### Search among crystals that contain niobium for a target volume per atom

Goal: find among 11 crystals that contain niobium a crystal whose volume per atom is 17.4 Å³, within 0.3 Å³. Each candidate was calculated separately with LDA in the unnamed code. The candidates and their already known mean atomic masses were as follows.

<table>
<tr><th>candidate</th><th>mean atomic mass (u)</th></tr>
<tr><td>Ta2Nb4C3 (Cm)</td><td>85.5</td></tr>
<tr><td>NbCu (WC type)</td><td>78.2</td></tr>
<tr><td>Nb8Cr (I4/mmm)</td><td>88.4</td></tr>
<tr><td>Nb2MoN3 (Immm)</td><td>54.0</td></tr>
<tr><td>LaNb2AlO8 (C2)</td><td>40.0</td></tr>
<tr><td>Rb2TaNbO6 (P4/mmm)</td><td>54.1</td></tr>
<tr><td>Nb3Sb (Pm-3n)</td><td>100.1</td></tr>
<tr><td>LaScNb2O8 (C2)</td><td>41.5</td></tr>
<tr><td>NaLiTaNbO6 (R3)</td><td>40.0</td></tr>
<tr><td>KNaTaNbO6 (R3)</td><td>43.2</td></tr>
<tr><td>NbTe (NiAs type)</td><td>110.3</td></tr>
</table>

We used a trend from earlier results for crystals that contain niobium: those with a higher mean atomic mass mostly have a larger volume per atom. First calculated was KNaTaNbO6, with a volume per atom of 12.1 Å³. The value was below the target. We moved to a higher mean atomic mass and took Ta2Nb4C3 (85.5 u), which gave 13.5 Å³. The result fell short of the target, so we went to NbTe, whose mean atomic mass of 110.3 u is higher. It gave 20.5 Å³. From a linear estimate through the last two results, the target lay near a mean atomic mass of 99.3 u. Of the candidates left, Nb3Sb came closest with 100.1 u. It gave 17.6 Å³. This was the crystal we were looking for, so the search ended after four runs.